Search among crystals that contain sodium for a crystal with a given density

This search looked for a crystal among 10 crystals that contain sodium whose density was 5.8 g/cm³ to within 0.2 g/cm³. Each candidate was calculated separately with r2SCAN in the unnamed plane-wave code. For each candidate, the mean atomic mass was known beforehand:

| candidate | mean atomic mass (u) |
|---|---|
| NaAlO2 (P4_12_12) | 20.49 |
| NaIO3 (P6_3) | 39.58 |
| Na2BiSbO4 (C2) | 55.09 |
| Na3LiC2O6 (P-6m2) | 16.33 |
| NaLi3C2O6 (P-3m1) | 13.65 |
| Na2CO3 (P6_3/mmc) | 17.66 |
| NaTaO3 (cubic perovskite) | 50.39 |
| NaLiCO3 (P6_3/mmc) | 14.99 |
| Na2TaNbO6 (R3) | 41.58 |
| NaNbO3 (R3c) | 32.78 |

Candidates were picked using a trend seen in earlier results for crystals that contain sodium, where those with a higher mean atomic mass mostly showed a higher density. For the first candidate, NaLi3C2O6, the calculated density was 2.1 g/cm³. To bring the value up toward the target, Na2TaNbO6 was taken next for its higher mean atomic mass of 41.58 u. The result was 5.8 g/cm³. Its result lay close enough to the target of 5.8 g/cm³, so this was the crystal that was looked for.